Among 12 crystals of space group P3m1, one with a Fermi velocity of 4.4 ×10⁵ m/s (tolerance 0.2 ×10⁵ m/s) is sought. Candidates are calculated one after the other with AM05 in SIESTA. For all candidates, the mean atomic mass is known in advance. The values are as follows.

| candidate | mean atomic mass (u) |
|---|---|
| NbWCN | 75.7 |
| BeNiO2 | 24.9 |
| MgSiSb2 | 74.0 |
| AgPd | 107.1 |
| AgRhRu2 | 103.2 |
| TiNbC | 50.9 |
| CdCuS2 | 60.0 |
| GaBSbAs | 69.3 |
| MgGeP2 | 39.7 |
| TaWN | 126.3 |
| GaInAsN | 68.4 |
| TiNbCN | 41.7 |

In earlier results for crystals of space group P3m1, crystals with a higher mean atomic mass were mostly found to have a higher Fermi velocity. This is taken into account when selecting the next candidate. The first candidate is TiNbC, and its Fermi velocity comes out as 2.6 ×10⁵ m/s. This is too low, so a crystal with a higher mean atomic mass is next: NbWCN, whose mean atomic mass is 75.7 u. It gives 3.9 ×10⁵ m/s. To bring the value up, we go to a higher mean atomic mass. The candidate AgRhRu2, at 103.2 u, gives 3.6 ×10⁵ m/s. The result for AgRhRu2 moved away from the target, against the rule of thumb. The mean atomic mass is evidently not all that counts, and the search continues. Since the value is too low, the next candidate is AgPd, with a higher mean atomic mass of 107.1 u. Its result is 4.4 ×10⁵ m/s. This crystal is the one sought, and the search ends with four runs in total.